## Al4C3 (R-3m): biaxial strain in the (0001) plane required for a target mean nearest-neighbour distance

The biaxial strain in the (0001) plane is sought at which Al4C3 (R-3m) has a mean nearest-neighbour distance of 1.9747 Å, within 0.0020 Å, using calculations with WC in SIESTA. Runs could be performed at -1.5, 0, +1.5 and +3 % and at no other settings.

Starting at +3 %, the result is 1.9970 Å. Since stretching a crystal usually moves its atoms apart and the present value is too high, +1.5 % is the natural next setting. It yields 1.9861 Å. A linear estimate from the last two runs puts the target near -0.1 %. The closest setting available is 0 %, which gives 1.9750 Å. This is close enough to the target, and three runs suffice.